Which of 9 crystals of three elements reaches a maximum zone-centre phonon frequency without LO shift of 775.81 cm⁻¹, within 20.00 cm⁻¹? To answer this, I computed the maximum zone-centre phonon frequency without LO shift of one candidate at a time with LDA in CP2K 2026.2.

The following table gives the previously calculated volume per atom for each candidate.

\begin{tabular}{lrr}
\hline
candidate & structure & volume per atom (Å³) \\
\hline
Ni2HN & P-4m2 & 7.784 \\
ZrGeO4 & I4\_1/a & 10.088 \\
Ge4TeSe3 & R3m & 22.744 \\
Sc3InN4 & Pm-3m & 11.296 \\
Zn2InHg & F-43m & 19.267 \\
Cu3Ag3Sn2 & Pmm2 & 15.795 \\
YCu2Pb & Heusler & 17.661 \\
LaAgO2 & R-3m & 18.718 \\
Sc3AlN4 & Pmmm & 10.258 \\
\hline
\end{tabular}

Among crystals of three elements, a larger volume per atom has in earlier calculations mostly gone together with a lower maximum zone-centre phonon frequency without LO shift, and I relied on this to choose the next candidate.

1. I began with Ge4TeSe3 and found a maximum zone-centre phonon frequency without LO shift of 153.37 cm⁻¹.
2. With the result too low, I selected Cu3Ag3Sn2, which has a smaller volume per atom of 15.795 Å³. It yielded 193.44 cm⁻¹.
3. Since the result is below the target, the next candidate was ZrGeO4, with a smaller volume per atom of 10.088 Å³. This gave 776.99 cm⁻¹.

The crystal thus meets the criterion, and the search was complete after three runs.